### A search among crystals that contain tellurium for a given band gap

Among 13 crystals that contain tellurium, a crystal with a band gap of 2.410 eV, within 0.090 eV, is sought. Each candidate is calculated in turn with HSE06@PBE using GPAW 26.7.0. Structural relaxation preceded these calculations and was carried out with PBEsol.

For every candidate, the mean atomic mass is known in advance, as listed here.

```
candidate             mean atomic mass (u)
Li2AlGaTe4 (I-4)                        78
LiYTe2 (R-3m)                           88
BaSrZnTeO6 (F-43m)                      51
Ge5Te4S (Cm)                            91
Cd3TeSeS (Pmm2)                         96
MgAg2SiTe4 (I-4)                        97
Zn2TeSe (Cm)                            84
Cd4TeSeS2 (P-4m2)                       90
Ga4Te3Se3 (C2)                          90
GeSnTe2 (Cm)                           112
Ge2TeSe (R-3m)                          88
Na2Te (antifluorite)                    58
ZnCd3Te4 (P-43m)                       114
```

As a guide, earlier data on crystals that contain tellurium show that the band gap is mostly smaller for those whose mean atomic mass is higher. Candidate 1 is Ge5Te4S, and the result is 0.672 eV. With the result too low, the search turns to a lower mean atomic mass. BaSrZnTeO6, with 51 u, gives 2.789 eV. A straight line through the last two results puts the target at a mean atomic mass of about 58 u. Of the remaining candidates, Na2Te comes nearest (58 u) and gives 2.844 eV. With Na2Te, the result moved away from the target instead of toward it. The mean atomic mass evidently does not account for everything, and the search continues. Since the value exceeds the target, a crystal with a higher mean atomic mass is chosen next. This is Li2AlGaTe4, at 78 u, which gives 2.375 eV. This lies inside the tolerance, which identifies this crystal as the one sought.